## A crystal with a set minimum optical phonon frequency among crystals of space group Cm

Search over 13 crystals of space group Cm. Target minimum optical phonon frequency: 62.8 cm⁻¹ within 5.0 cm⁻¹. Each candidate is a separate PET-OMat-S calculation in UPET.

The bulk modulus of each candidate is known from earlier calculations. The table below lists them.

```
candidate     bulk modulus (GPa)
Mg5Se2S3                   49.94
YSc2Al3N6                 167.29
TaAl2SbO8                 173.21
Bi2Sb2Te3Se3               14.19
TaNb3Sb2As2               145.32
Nb3VC2N2                  294.95
SiGe                       72.20
Hf2Ti3B2C3                210.35
HfTi7Si8                  145.32
Li4SiGeTe6                 21.98
ZrNb3C2                   178.27
Ti2FeSeS3                  60.84
Au3SiSn3                   63.77
```

Guide for this search: among crystals of space group Cm, those with a higher bulk modulus mostly have a higher minimum optical phonon frequency. This comes from earlier results.

Candidate 1 is Au3SiSn3. The calculated minimum optical phonon frequency is 33.1 cm⁻¹.

That is too low. Next comes a crystal with a higher bulk modulus: HfTi7Si8, at 145.32 GPa. It gives 118.2 cm⁻¹.

Linear estimate: bulk modulus about 92.23 GPa. Closest left: SiGe, at 72.20 GPa. Value: 60.9 cm⁻¹.

This is the crystal that was looked for. The search ends here.